Tuning MgSiAs2 (I-42d) to a wanted mean nearest-neighbour distance by varying the biaxial strain in the (100) plane

We want the biaxial strain in the (100) plane at which MgSiAs2 (I-42d) has a mean nearest-neighbour distance of 2.3850 Å, give or take 0.0020 Å. The runs below use HSE06 in VASP. For this one, runs can be done at -4.5, -3, -1.5 and 0 % and nowhere in between.

At 0 % the result is 2.4210 Å. At this point the result is too high. The physics helps here: stretching a crystal usually moves its atoms apart. So −3 % is the sensible next step, and it returns 2.3956 Å.

Drawing a straight line through the last two points puts the target near −4.3 %. The closest setting I can use is −4.5 %, and it gives 2.3837 Å. That is within the tolerance, so the search stops here.